Finding the biaxial strain in the (010) plane that gives GeF2 (Pnma) a target band gap

For GeF2 (Pnma), we seek the biaxial strain in the (010) plane at which the band gap equals 5.975 eV within 0.004 eV, using PBE0@PBE calculations in GPAW. Structural relaxation was done beforehand, with PBE+D3(BJ). For reference, the available settings are -1.5, 0, +1.5 and +3 %, and no others.

We begin at +1.5 %, which gives 5.958 eV. Since the result is too low and the direction is not yet known, the next run is at 0 %. It yields 5.978 eV. That is close enough to the target of 5.975 eV, and the search stops here.